### Step by step: screening crystals of space group P-3m1 for their volume per atom

The task is to pick, from 8 crystals of space group P-3m1, the one whose volume per atom is 10.42 Å³ within 0.70 Å³. We work through the candidates one by one, using PBE in VASP 6.6.1. Before starting, it helps to list what we already know: the mean atomic mass of every candidate.

| candidate | mean atomic mass (u) |
|---|---|
| ZrTi2N3 | 38.16 |
| ZrAg2N2 | 67.00 |
| As2CO3 | 34.98 |
| SnBi2O | 138.17 |
| BiTe3 | 147.94 |
| Sr2Cl3 | 56.32 |
| Au2S3 | 98.02 |
| TiCuCl2 | 45.58 |

For crystals of space group P-3m1, earlier results suggest that a higher mean atomic mass usually goes with a larger volume per atom. This helps us decide which candidate to try.

To begin, we take SnBi2O, which gives 23.45 Å³. To bring the value down toward the target, we try ZrAg2N2, with a lower mean atomic mass of 67.00 u. The result is 14.15 Å³. If the mean atomic mass and the result were linked by a straight line, the target would sit at about 38.46 u. We choose ZrTi2N3, whose mean atomic mass of 38.16 u is closest, and get 10.45 Å³. This is within the tolerance of the target, so this crystal is the one we were looking for.